### Tuning the minimum direct gap of LiAg3O2 (Ibam) by means of the biaxial strain in the (001) plane

This workflow searches for the biaxial strain in the (001) plane that brings the minimum direct gap of LiAg3O2 (Ibam) to 0.791 eV (tolerance 0.005 eV). Each run is a PBE calculation in ABINIT. Calculations can be carried out only at -1, 0, +1 and +2 %, so any answer is restricted to these settings.

At 0 %, the initial run yields 0.760 eV.

Since the value is too low and one run gives no sense of direction, -1 % is tried next. The result is 0.794 eV.

That is within the tolerance of the target value, and no further runs are needed.